SnO2 (rutile): adjusting pressure to reach a wanted effective hole mass

At what pressure does the effective hole mass of SnO2 (rutile) come to 1.354 mₑ, within 0.004 mₑ? Calculations with PBEsol in VASP will settle this. It is worth stating the constraint explicitly: the only settings available for runs are 0, 5, 10 and 15 GPa.

The first run, at 0 GPa, gives 1.390 mₑ.

With the first run at one end of the range and its value too high, there is only one direction left to search. 5 GPa comes next and yields 1.357 mₑ.

That lies within the tolerance of the target, so the search ends here.